### Picking a crystal by its Young's modulus: a look at crystals with the cubic perovskite structure

Here the goal is a Young's modulus of 40.65 GPa, to within 9.00 GPa, and the candidates are 8 crystals with the cubic perovskite structure. Using PBEsol in GPAW, we calculate them one at a time.

Previous calculations provide a starting point: the formation energy of each candidate, shown here.

| candidate | formation energy (eV/atom) |
|---|---|
| ZrSnO3 | −2.3895 |
| SrHfO3 | −3.3718 |
| CsCdBr3 | −1.3862 |
| CsGaCl3 | −1.4712 |
| CsMgF3 | −3.2006 |
| RbSnI3 | −1.0549 |
| BaNbO3 | −2.9549 |
| SrGeO3 | −2.3192 |

Earlier results for crystals with the cubic perovskite structure offer a useful guide: those with a higher formation energy mostly have a lower Young's modulus.

SrGeO3 goes first, and its Young's modulus comes out at 323.97 GPa.

The value lies above the target. A crystal with a higher formation energy should help, so RbSnI3 (−1.0549 eV/atom) is next, giving 19.68 GPa.

A straight line through the last two results puts the target at a formation energy of about −1.1420 eV/atom. Of the crystals left, CsCdBr3 comes closest, at −1.3862 eV/atom, and it gives 35.52 GPa.

That settles it: this crystal is the one we were after.